At which biaxial strain in the (001) plane does the volume per atom of GaIn7As4P4 (Pmm2) come to 27.46 Å³, within 0.03 Å³? We answer this with PBE calculations in VASP 6.6.1. Calculations are available only at -0.8, 0, +0.8 and +1.6 %.

We begin at 0 %, which gives 27.25 Å³. The value so far is too low. Since stretching a crystal usually gives it more volume, the next run used +1.6 %, which gave 27.64 Å³. From the last two runs, a linear estimate puts the target at about +0.86 %. The closest available setting is +0.8 %, which gives 27.44 Å³. With this, the search for 27.46 Å³ is complete after three runs.